# Finding the biaxial strain in the (001) plane that gives CdSiP2 (I-42d) the density we want

Suppose we want the density of CdSiP2 (I-42d) to be 3.98 g/cm³, give or take 0.01 g/cm³. What biaxial strain in the (001) plane is needed? Calculations with HSE06, using the unnamed plane-wave code, will tell us. Each calculation has to use one of the settings listed here: -1.5, -0.75, 0, +0.75 and +1.5 %.

Starting at 0 %, we obtain 3.96 g/cm³. At the moment the value is too low. It helps to recall that stretching a crystal usually lowers its density. Following this, we choose -0.75 %, and the result is 3.98 g/cm³. This is within the tolerance, so the search ends here.